# Finding a crystal with a set phonon-limited resistivity at 300 K among crystals that contain titanium

To find which of 13 crystals that contain titanium reaches a phonon-limited resistivity at 300 K of 60.5 μΩ cm within 2.0 μΩ cm, we ran r2SCAN calculations in the unnamed plane-wave code, one candidate at a time.

Earlier calculations had given the Drude plasma energy for every candidate, as shown in the following table.

| candidate | structure | Drude plasma energy (eV) |
|---|---|---|
| TiAl2Co | P4/mmm | 4.559 |
| HfTi2C3 | Immm | 3.660 |
| Ti2AlW | P4/mmm | 4.124 |
| Ti2VC3 | P-3m1 | 4.186 |
| ScTi5 | P-62m | 3.035 |
| TiTaW2 | P4mm | 6.383 |
| TiNbC2 | P4/mmm | 6.046 |
| Ti2In | P6_3/mmc | 3.260 |
| TiAl | WC type | 4.795 |
| TiGa | P4/mmm | 5.037 |
| Ti2RuMoN2 | Imm2 | 3.290 |
| TiWSi2Ge2 | F222 | 3.330 |
| ZrTi2C3 | Immm | 3.479 |

Among crystals that contain titanium, a higher Drude plasma energy had mostly gone with a lower phonon-limited resistivity at 300 K in earlier results, and we chose candidates accordingly. A first calculation for Ti2AlW gave 25.2 μΩ cm. Since the result was too low, we chose ScTi5, with a lower Drude plasma energy (3.035 eV). Its result was 59.4 μΩ cm. The result was within the tolerance, and the search ended with this crystal.